Which of 12 films that contain germanium has an ionisation energy of 4.979 eV, within 0.100 eV? The ionisation energy is calculated for one candidate at a time with LDA in VASP. All calculations start from structures previously relaxed with PBEsol. Candidates and their band gap, from prior calculations:

| candidate | crystal structure | film | band gap (eV) |
|---|---|---|---|
| Sc2GeTe2Se2(100) | Imm2 | 8.4 Å | 0.395 |
| SiGe2Pb(11-20) | P3m1 | 10.4 Å | 0.209 |
| CdGeAs2(110) | I-42d | 4.2 Å | 0.917 |
| Si3Ge2(001) | C2/m | 10.6 Å, H-capped | 1.151 |
| Ge2SiN4(010) | P2_1/m | 4.5 Å | 0.572 |
| Si2GeSn(11-20) | P3m1 | 8.1 Å, H-capped | 1.273 |
| GeO2(100) | rutile | 11.1 Å | 1.956 |
| In2Ge2O7(110) | C2/m | 15.7 Å | 1.533 |
| Si3GeO8(010) | Immm | 9.0 Å | 2.995 |
| GeSnSeS(11-20) | R3m | 6.0 Å | 0.364 |
| Ti2GeSnO8(010) | Immm | 9.8 Å | 0.950 |
| HfGeTe4(110) | Cmc2_1 | 11.5 Å | 0.534 |

In earlier results for films that contain germanium, the ionisation energy is mostly higher when the band gap is larger. This is used to choose the next candidate. For GeO2(100), the first candidate, the ionisation energy comes out as 8.685 eV. The result exceeds the target. Next is a crystal with a smaller band gap, SiGe2Pb(11-20) (0.209 eV), which gives 4.815 eV. A linear estimate from the last two results gives a band gap of about 0.283 eV. The closest remaining candidate is GeSnSeS(11-20) (0.364 eV), which yields 4.655 eV. GeSnSeS(11-20) does not follow the rule of thumb: its result moved away from the target. Other factors besides band gap play a part. To bring the value up, Ge2SiN4(010) is taken next, with a larger band gap of 0.572 eV. It gives 6.268 eV. Joining the last two results by a straight line, the target corresponds to a band gap near 0.406 eV. Next is Sc2GeTe2Se2(100), at 0.395 eV, giving 4.760 eV. Linear estimate: band gap about 0.421 eV. Nearest remaining candidate: HfGeTe4(110), at 0.534 eV. Result: 4.973 eV. This crystal meets the criterion, so no further candidates are checked.